### Finding the biaxial strain in the (010) plane that gives ZrTi2Pb3O9 (Pmm2) a chosen volume per atom

The goal here is to find the biaxial strain in the (010) plane at which ZrTi2Pb3O9 (Pmm2) has a volume per atom of 13.443 Å³, within 0.040 Å³. We answer this with vdW-DF-C09, using SIESTA. The set of allowed settings is limited to 0, +1, +2 and +3 %.

The first run, at +2 %, gives 13.550 Å³. At this point the value is too high. It is known that stretching a crystal usually gives it more volume, so the search moves to +1 %. The result there is 13.375 Å³. The target 13.443 Å³ lies between the results for +1 % and +2 %, which are neighbouring settings, but neither result is within the tolerance. The closest is +1 %, with 13.375 Å³. A straight line between the two results reaches the target at about +1.4 %.